The maximum gap near the Fermi level of titanium-doped crystals and selection of a candidate with the target value

Among 11 titanium-doped crystals, the one with a maximum gap near the Fermi level of 1.12 eV, within 0.10 eV, was sought. The maximum gap near the Fermi level was calculated for one candidate at a time at the PBEsol level with GPAW. The distance to the site's neighbours of each candidate, as known from earlier calculations, is listed in the following table.

| candidate | crystal structure | defect | mean distance to neighbours (Å) |
|---|---|---|---|
| GeBi2Te4 | – | Ti-doped, sheet, cell of 28 atoms | 2.82 |
| GaInAs2 | P-4m2 | Ti-doped, cell of 32 atoms | 2.50 |
| SrHfO3 | cubic perovskite | Ti-doped, cell of 40 atoms | 1.98 |
| ZnCo2S4 | spinel | Ti-doped, cell of 28 atoms | 2.41 |
| AlInS3 | R3c | Ti-doped, cell of 30 atoms | 2.46 |
| Zr3HfO8 | Pmm2 | Ti-doped, cell of 24 atoms | 1.88 |
| ScAl2InO6 | R3 | Ti-doped, cell of 40 atoms | 2.06 |
| Al2CO | P-6m2 | Ti-doped, cell of 32 atoms | 2.06 |
| InCl3 | – | Ti-doped, sheet, cell of 32 atoms | 2.40 |
| ZrPtGe | half-Heusler | Ti-doped, cell of 24 atoms | 2.58 |
| ScAlIn2O6 | R3 | Ti-doped, cell of 40 atoms | 2.02 |

For titanium-doped crystals, earlier results indicate that the maximum gap near the Fermi level is mostly smaller when the distance to the site's neighbours is larger. This relation was applied in selecting the candidates.

The search was started with Ti-doped GeBi2Te4, giving 0.29 eV.

The result lay below the target. Accordingly, a candidate with a smaller distance to the site's neighbours was selected, namely Ti-doped ZrPtGe (2.58 Å), which gave 1.21 eV.

Since this result lies within the tolerance, the search was concluded with this crystal.